**Tuning the mean nearest-neighbour distance of HgSnPb3S5 (I4mm): a search over pressure**

At which pressure does the mean nearest-neighbour distance of HgSnPb3S5 (I4mm) come to 2.787 Å, within 0.001 Å? Calculations with vdW-DF-cx, run in SIESTA, are used to find out. Runs can be carried out at 0, 1, 2 and 4 GPa, and nowhere in between.

A first run at 0 GPa yields 2.792 Å. At this stage the result is too high. It is known that pressure usually brings the atoms closer together, so the search moved to 1 GPa, which gave 2.787 Å. The result is within the tolerance, and no further runs are needed.